### Biaxial strain in the (0001) plane as a control of the density in Mg3ZnO4 (R3m)

For Mg3ZnO4 (R3m), we seek the biaxial strain in the (0001) plane giving a density of 4.493 g/cm³, with a tolerance of 0.010 g/cm³, from rigid-ion Morse calculations carried out in LAMMPS 22 Jul 2025. Calculations are available only at -1, 0, +1 and +2 %.

At +2 %, the first calculation yields 4.297 g/cm³. It is known that stretching a crystal usually lowers its density. As the result was too low, the search moved to +1 % and obtained 4.363 g/cm³. A straight line through the last two runs reaches the target at about -1.0 %. The nearest available setting, -1 %, gives 4.499 g/cm³. This result lies within the tolerance, which ends the search after three runs.